Using WC in SIESTA, we look for the strain along [11-20] under uniaxial stress at which the volume per atom of LaCuO2 (R-3m) equals 17.975 Å³ to within 0.010 Å³. We can run the calculation at 0, +1, +2 and +3 %, and at no other setting.

At 0 %, the first calculation gives 17.787 Å³. The result so far is too low, and stretching a crystal usually gives it more volume. On that basis the search continues with +2 %, which returns 17.933 Å³.

A straight line through the last two runs reaches the target at about +2.6 %. The nearest available setting is +3 %, which gives 18.003 Å³. Between the neighbouring settings +2 % and +3 % the result crosses the target of 17.975 Å³, but neither run is within the tolerance. We therefore report the closer one, +3 %, with 18.003 Å³. A straight line through the two results suggests the target lies at about +2.6 %.